For SiGe6Pb (Amm2), we looked for the strain along [010] under uniaxial stress at which the transverse strain was 0.21 %, give or take 0.04 %. We ran PBEsol in SIESTA at one setting after another. We could only run calculations at -1.6, -0.8, +0.8 and +1.6 %, so we limited the search to these settings.

Our first run was at +0.8 %. It gave −0.20 %. At this point the value was too low. We knew that a crystal that is stretched in one direction usually shrinks across it, so we chose −1.6 % as the next setting, on the side that this pointed to. It gave 0.36 %. From the last two points, a straight line gave about −0.96 % for the target. The nearest available setting was −0.8 %. It gave 0.18 %. This was close enough. The setting −0.8 % gave 0.18 %, and the search was finished after three runs.